Which of 14 crystals of space group P3m1 that contain nitrogen has a bulk modulus of 135 GPa, within 7 GPa? We calculate the bulk modulus for one candidate at a time, using PET-MAD-S 1.6 in UPET 0.3.1. Earlier calculations give the formation energy for each candidate. They are listed in the table below.

```
candidate      formation energy (eV/atom)
AlGa2In3As3N3                     -0.1832
Nb2V2CN3                          -0.9714
Al4In2PN5                         -0.8406
Ga2InAsN2                         -0.1603
Al3GaB2N6                         -1.0638
Ta2Nb2CN3                         -1.0273
AlGa3In2N6                        -0.5735
ScIn5N6                           -0.4230
YScGaN3                           -1.3973
TaWMoN3                           -0.6331
AlGa2PN2                          -0.6468
ScAl4InN6                         -1.3453
Al3InB2N6                         -0.8570
Sc3Al2InN6                        -1.4489
```

For crystals of space group P3m1 that contain nitrogen, earlier results show that the formation energy and the bulk modulus mostly move in opposite ways. So a higher formation energy points to a lower bulk modulus. I chose candidates with this in mind.

1. The first candidate is Sc3Al2InN6. Its bulk modulus comes out as 160 GPa.
2. Since the result is too high, we look for a higher formation energy. ScAl4InN6 has -1.3453 eV/atom. Its result is 179 GPa.
3. The result for ScAl4InN6 moved away from the target. This goes against the rule of thumb. So formation energy is not all that counts. We continue the search. Since the result is too high, we look for a higher formation energy. Al3GaB2N6 has -1.0638 eV/atom. Its result is 232 GPa.
4. For Al3GaB2N6, the result went the wrong way. The rule of thumb does not hold here. The formation energy alone does not decide the result. The search goes on. Since the result is too high, we look for a higher formation energy. ScIn5N6 has -0.4230 eV/atom. Its result is 138 GPa.

It meets the target within the tolerance. The search needed four runs to find this crystal.